**Finding the biaxial strain in the (0001) plane at which Na2Be3S4 (P-6m2) reaches a set mean nearest-neighbour distance**

The aim is to find the biaxial strain in the (0001) plane at which Na2Be3S4 (P-6m2) has a mean nearest-neighbour distance of 2.2556 Å, to within 0.0020 Å. The runs use PBE in SIESTA. The settings available for the runs are -1.2, 0, +1.2 and +2.4 %, and no others.

The first run, at 0 %, gives 2.2260 Å. The current value is too low. From physics, stretching a crystal usually moves its atoms apart. That points us to +2.4 %, and the run gives 2.2558 Å.

The value lies within the tolerance of the target, so no further runs are needed. Interpolation between the runs puts the exact value of 2.2556 Å at roughly +2.38 %.